In this part we want to find the biaxial strain in the (001) plane at which the maximum zone-centre phonon frequency without LO shift of Si2GeC (I-42d) reaches 703.9 cm⁻¹, within 1.0 cm⁻¹. To answer this we ran calculations with r2SCAN in GPAW. The runs were limited to -1, 0, +1 and +2 %, so no other settings were available to us.

We started at +1 % and got 696.1 cm⁻¹.

That falls short of the target. To find out which direction helps, we made a second run at -1 % and got 712.7 cm⁻¹.

A linear estimate based on the last two runs gives about +0.1 %. We ran 0 %, as close to that as possible, and obtained 704.5 cm⁻¹.

We stopped here, since this result is within the tolerance. In total the search took three runs.

Here are all of the runs from this section, listed in the order they were carried out.

\begin{tabular}{lr}
\hline
strain (\%) & max. phonon at Γ, no LO shift (cm⁻¹) \\
\hline
1 & 696.1 \\
-1 & 712.7 \\
0 & 704.5 \\
\hline
\end{tabular}